The question was at which shear strain between [110] and [001] the minimum direct gap of BN (zinc blende) reaches 11.21 eV, within 0.02 eV. We answered it with DD-r2SCANH calculations in the unnamed plane-wave code. The structures used here had been relaxed beforehand with HSE06. Runs were only possible at 0, +0.75, +1.5 and +2.25 %.

We started at +1.5 %, which gave 11.37 eV. Too high. With only one point the direction was unclear, so we ran a second calculation at 0 %, which gave 11.64 eV. From a linear estimate through the last two runs, the target lay at about +2.39 %. We ran the nearest available setting, +2.25 %, and got 11.21 eV. This was within the tolerance, so the search ended after three runs.